To find a crystal among 11 crystals that contain oxygen whose maximum zone-centre phonon frequency without LO shift equals 1127.77 cm⁻¹ within 20.00 cm⁻¹, we calculated the maximum zone-centre phonon frequency without LO shift candidate by candidate using PET-OMat-S+D3(BJ) in UPET 0.3.1. Values of the mean nearest-neighbour distance for all candidates are available from earlier calculations and are listed below.

```
candidate           mean nearest-neighbour distance (Å)
SiGeO4 (Cmmm)                                     1.813
Li3NbO4 (Pnma)                                    1.895
Li8PbO6 (R-3)                                     1.913
RbLaMgMoO6 (F-43m)                                2.111
TaNb2BiO10 (Amm2)                                 1.909
SiO2 (rutile)                                     1.768
In2O3 (Cmc2_1)                                    2.119
SnO2 (P4_2/nmc)                                   2.044
SiO2 (P3_121)                                     1.623
BeMoO4 (F-43m)                                    1.642
Bi2SeO2 (I4/mmm)                                  2.513
```

For crystals that contain oxygen, a larger mean nearest-neighbour distance has mostly been found alongside a lower maximum zone-centre phonon frequency without LO shift in earlier results, which informed the order in which candidates were examined. The initial calculation, for SiGeO4, gives 861.85 cm⁻¹. This is below the target, so we turned to a crystal with a smaller mean nearest-neighbour distance, namely BeMoO4 (1.642 Å), which gives 998.99 cm⁻¹. As the value lies below the target, the search continued with SiO2 (P3_121), which has a smaller mean nearest-neighbour distance of 1.623 Å and gives 1128.98 cm⁻¹. Its value matches the target of 1127.77 cm⁻¹ within the tolerance, so this is the crystal that was sought.